Which of 10 crystals of two elements has a Debye temperature of 633 K, within 20 K? The Debye temperature is calculated for one candidate at a time, with r2SCAN in VASP 6.6.1. The mean atomic mass is already available for each candidate. It is shown in the table.

```
candidate    structure  mean atomic mass (u)
AuPt            P4/mmm                 196.0
GeO2              C2/m                  34.9
TiAs         rock salt                  61.4
SiGe          wurtzite                  50.4
V2W        cubic Laves                  95.2
Si3Sb4           P-43m                  81.6
SiGe         rock salt                  50.4
TaCd3       Cu3Au type                 129.5
Mn3Fe       Cu3Au type                  55.2
Sr3As2            R-3c                  82.5
```

In crystals of two elements, the mean atomic mass and the Debye temperature mostly move in opposite directions, as earlier results show. Those with a higher mean atomic mass thus tend to have a lower Debye temperature. This guided the search.

First, TiAs is tried. It gives a Debye temperature of 444 K. This lies below the target. A lower mean atomic mass is needed. GeO2 has 34.9 u and gives 636 K. This crystal is therefore the one sought.